Which of these 11 crystals that contain antimony has a minimum direct gap of 1.30 eV, within 0.10 eV? We'll check them one by one, using r2SCAN in the unnamed code. First, the volume per atom of each candidate. These come from earlier calculations.

\begin{tabular}{lr}
\hline
candidate & volume per atom (Å³) \\
\hline
AgSbS (Pnma) & 27.2 \\
Ga3Sb2As (Imm2) & 26.7 \\
Mg2TaSb3O12 (Cmm2) & 11.3 \\
Al5Sb4As (I-4) & 28.0 \\
TaNbSb2O10 (Pm) & 13.7 \\
SbO2 (C2/c) & 12.9 \\
Cs2LiSbI6 (Fm-3m) & 43.3 \\
Al6SbAs4P (P3m1) & 23.5 \\
BSb (zinc blende) & 18.1 \\
AlGa2Sb3 (C222\_1) & 29.1 \\
AlGa2InSb4 (P3m1) & 30.5 \\
\hline
\end{tabular}

Earlier results on crystals that contain antimony tell us something. Volumes per atom and minimum direct gaps mostly move in opposite directions there. A larger volume per atom points to a smaller minimum direct gap. That guides the search. First candidate: SbO2. Result: 2.90 eV. The value is too high, so we move to a larger volume per atom. We take AgSbS (27.2 Å³) and get 0.35 eV. Linear estimate: a volume per atom of about 21.9 Å³. Closest remaining: Al6SbAs4P, at 23.5 Å³. Value: 1.02 eV. Too low. So next we want a smaller volume per atom. That's BSb, at 18.1 Å³. It gives 2.85 eV. Here is where the search stands after four runs. Going by the results and the rule that guided us, the crystal we want should have a volume per atom between 18.1 Å³ and 23.5 Å³. No candidate left to try sits in that window. The closest result was for Al6SbAs4P, with 1.02 eV.